For GaIn2As2P (Immm), the pressure is sought at which the lattice parameter a comes to 3.859 Å (within 0.004 Å). The runs use PET-OMat-S in UPET 0.3.1. The accessible settings are limited to 0, 1, 2 and 4 GPa.

The search starts at 0 GPa, which gives 3.889 Å. 1 GPa is chosen next, because the value is too high and pressure usually shortens the lattice parameters. It gives 3.870 Å. A straight line through the last two runs reaches the target at about 1.6 GPa. The nearest available setting is 2 GPa, which gives 3.852 Å. The target 3.859 Å lies between the results of the neighbouring settings 1 GPa and 2 GPa, yet both miss the tolerance. Closest: 2 GPa, giving 3.852 Å. Linear interpolation puts the target at about 1.6 GPa.